Selecting from crystals of four elements by maximum zone-centre phonon frequency without LO shift

Using PBEsol in the unnamed plane-wave code, we calculate the maximum zone-centre phonon frequency without LO shift of 12 crystals of four elements one at a time until one reaches 580.74 cm⁻¹, within 20.00 cm⁻¹.

We begin from the volumes per atom obtained in earlier calculations, shown for each candidate in the table that follows.

| candidate | volume per atom (Å³) |
|---|---|
| ZrHfCO (R3m) | 12.2 |
| ZrVSiC (P4/mmm) | 13.7 |
| MgZnHgO3 (P3m1) | 13.4 |
| Hf2TiNbC4 (C2/m) | 11.3 |
| LuV4AgO12 (P-1) | 14.6 |
| NaLiCu2Se2 (Immm) | 25.0 |
| Sc4AlInN6 (Pm) | 10.9 |
| Ga2In2Bi3As (Pmm2) | 32.2 |
| YScAl2O6 (P-3m1) | 11.0 |
| Y2ScInN4 (C2/m) | 13.1 |
| AlRhRuW (P4mm) | 13.8 |
| Zn3CdTe2Se2 (P3m1) | 26.5 |

To decide which candidate to try, we rely on earlier results for crystals of four elements, in which those with a larger volume per atom mostly have a lower maximum zone-centre phonon frequency without LO shift.

The first candidate is AlRhRuW, whose maximum zone-centre phonon frequency without LO shift comes out at 334.89 cm⁻¹. The value is too low. A smaller volume per atom should help, so we take YScAl2O6, whose volume per atom is 11.0 Å³, and obtain 812.98 cm⁻¹. On a straight line through the last two points, the target corresponds to a volume per atom of about 12.4 Å³. We therefore take ZrHfCO, whose volume per atom of 12.2 Å³ is the closest left, and obtain 657.86 cm⁻¹. The value is too high. A larger volume per atom should help, so we take ZrVSiC, whose volume per atom is 13.7 Å³, and obtain 490.64 cm⁻¹. A straight line through the last two results puts the target at a volume per atom of about 12.9 Å³. Of the candidates left, Y2ScInN4 comes nearest with 13.1 Å³, and it gives 569.10 cm⁻¹. We have therefore found the crystal in question and can stop here.